Exercise: choosing from crystals that contain manganese by Fermi velocity

We searched among 15 crystals that contain manganese for one with a Fermi velocity of 2.6 ×10⁵ m/s, within 0.2 ×10⁵ m/s, calculating the Fermi velocity of one candidate at a time with PBE in CP2K 2026.2. Each candidate's volume per atom had been calculated earlier. The values were as follows.

```
candidate              volume per atom (Å³)
MnPd (CsCl type)                     15.345
MnIrSb (half-Heusler)                19.409
MnGaPt2 (Heusler)                    15.178
VMn (CsCl type)                      11.951
MnFeNi (P3m1)                        10.658
MnPtAs (half-Heusler)                18.252
MnGaNiPt (F-43m)                     13.870
MnNi (P4/mmm)                        12.365
MnO (P4_2/mmc)                       11.999
MnRh (CsCl type)                     14.158
Mn2TeS (R-3m)                        20.389
MnCrSe2 (P4/mmm)                     19.822
MnPtP (half-Heusler)                 16.848
MnAl (CsCl type)                     12.703
MnFe2Pt (I4/mmm)                     13.549
```

Earlier data on crystals that contain manganese showed a larger volume per atom mostly paired with a higher Fermi velocity. The next candidate was chosen with this in mind.

1. We began with MnGaNiPt and obtained 4.9 ×10⁵ m/s.
2. Being too high, the result led to the choice of MnFeNi, a crystal with a smaller volume per atom of 10.658 Å³, which yielded 2.7 ×10⁵ m/s.

This crystal met the target within the tolerance, and the search ended after two runs.